In this exercise, the density of 11 crystals of space group Amm2 that contain boron is calculated one at a time with PBEsol in VASP until one comes within 0.2 g/cm³ of 12.3 g/cm³.

Each candidate's mean atomic mass is given below. It does not need to be calculated:

| candidate | mean atomic mass (u) |
|---|---|
| B4SbP3 | 32.24 |
| In2B2PN3 | 40.53 |
| B4AsP3 | 26.39 |
| B4BiP3 | 43.14 |
| VCrB2 | 31.14 |
| CuRuBC | 46.86 |
| Al2B2SbP3 | 36.28 |
| In3BSb2As2 | 93.58 |
| Hf3CoRu2B3 | 92.11 |
| Sc3Al2BN6 | 23.64 |
| InB3P2N2 | 29.65 |

To pick the next candidate, we use a trend seen in earlier results for crystals of space group Amm2 that contain boron: a higher mean atomic mass mostly comes with a higher density. As a first candidate, CuRuBC gives 8.7 g/cm³. Since the result is too low, we pick a crystal with a higher mean atomic mass, namely Hf3CoRu2B3 (92.11 u), and get 12.4 g/cm³. This crystal matches the target of 12.3 g/cm³ within the tolerance, so it is the one we were looking for.